We are given 16 crystals of space group Fm-3m. We look for one whose formation energy equals −2.46 eV/atom to within 0.10 eV/atom. Each candidate is calculated separately with r2SCAN in VASP. We already know the mean nearest-neighbour distance for every candidate from earlier calculations. They are collected in the following table.

```
candidate  mean nearest-neighbour distance (Å)
Cs2RbBiH6                               2.4957
LuYF6                                   2.1439
Sr6BiSbN2                               2.8220
CoPt7                                   2.7637
Cs2PbClF6                               2.4193
K2NbSbO6                                2.1572
HfFeIr6                                 2.7488
Rb2PtCl6                                2.5998
K2InCuCl6                               2.6983
Li2TaNbO6                               2.1284
Ca2LiReO6                               2.0495
Ca2TaBiO6                               2.2023
CoPb2TeO6                               2.1121
Sr2ZnWO6                                2.1125
Ba3WSe6                                 2.8195
NaTlCl3                                 2.8907
```

For crystals of space group Fm-3m, earlier results link the mean nearest-neighbour distance to the formation energy. A larger mean nearest-neighbour distance mostly comes with a higher formation energy. The search follows this trend.

Step 1: calculate Sr2ZnWO6. The result is −2.72 eV/atom.

Too low. Next comes Ca2TaBiO6, with a larger mean nearest-neighbour distance of 2.2023 Å. It yields −2.51 eV/atom.

The result agrees with the target −2.46 eV/atom within the tolerance. The search ends with this crystal after two runs.